## Tuning the electron affinity of ZnCdTe2 (P3m1) by thickness of a film with (11-20) faces

The aim is to find the thickness of a film with (11-20) faces at which the electron affinity of ZnCdTe2 (P3m1) reaches 3.390 eV, within 0.002 eV. This is determined by a series of r2SCAN+D3(BJ) calculations in the unnamed plane-wave code. The geometries were taken from an earlier relaxation with r2SCAN. Within this study, a crystal can be evaluated at 6.6, 8.8, 11 and 13.3 Å only.

The search begins at 8.8 Å, where the result is 3.395 eV. This is above the target, and a single run does not show in which direction to move. A second run is therefore made at 13.3 Å, giving 3.564 eV. As the value moved away from the target, the setting is changed in the opposite direction, to 6.6 Å. This yields 3.390 eV. The result lies within the tolerance, so the search is concluded.